We search 9 crystals of space group Pm that contain nitrogen for one with a band gap of 0.669 eV to within 0.100 eV, running RPBE calculations in GPAW one candidate at a time. Structural relaxation was done in a separate step with PBEsol, ahead of these calculations. The candidates and their mean atomic mass, which is known in advance, are as follows.

\begin{tabular}{lr}
\hline
candidate & mean atomic mass (u) \\
\hline
Si2GeSn3N8 & 42.6 \\
ScGa3In2N6 & 47.3 \\
ZrZnAl2N4 & 33.3 \\
Ga3AlN4 & 36.5 \\
Hf3Si2GeN8 & 55.5 \\
Ge5SnN8 & 42.4 \\
Sc3GaIn2N6 & 43.2 \\
ZrHf3C2N2 & 84.8 \\
AlGa3As2N2 & 51.8 \\
\hline
\end{tabular}

Earlier results for crystals of space group Pm that contain nitrogen show that those with a higher mean atomic mass mostly have a smaller band gap. We use this to guide the choice. The first candidate is AlGa3As2N2, with a band gap of 0.000 eV. That is too low, so the next candidate should have a lower mean atomic mass: Ge5SnN8, with 42.4 u. It gives 1.655 eV. Linear estimate from the last two results: a mean atomic mass of about 48.0 u. The nearest remaining candidate is ScGa3In2N6, with 47.3 u, and it gives 0.648 eV. That matches the target of 0.669 eV, so this is the crystal we were looking for, found after three runs.